### Search among crystals of space group Pm for a target Debye temperature

Goal: among 11 crystals of space group Pm, a crystal with a Debye temperature of 376 K (within 5 K). Each candidate was run singly with GFN1-xTB in tblite.

The table gives the known mean atomic mass of every candidate.

\begin{tabular}{lr}
\hline
candidate & mean atomic mass (u) \\
\hline
In2AsP & 83.88 \\
Si5Sn3 & 62.07 \\
Al2Ga4As3P3 & 54.21 \\
Nb2Mo2Se3S3 & 71.08 \\
Ga10SbAsP8 & 57.09 \\
Al8GaInP10 & 35.51 \\
Al5Ga2InAs6P2 & 56.29 \\
AlGa5SbAs5 & 72.66 \\
Al4As3P & 45.46 \\
Al2GaInP4 & 45.30 \\
Al2Ga3InP6 & 46.98 \\
\hline
\end{tabular}

The next candidate was chosen using earlier results for crystals of space group Pm, in which a higher mean atomic mass mostly came with a lower Debye temperature.

Started with Al8GaInP10, which gave 409 K.

Result too high. Moved to a higher mean atomic mass with Al2GaInP4 (45.30 u): 373 K.

Its result lay within the tolerance, so this was the crystal looked for. The search ended after two runs.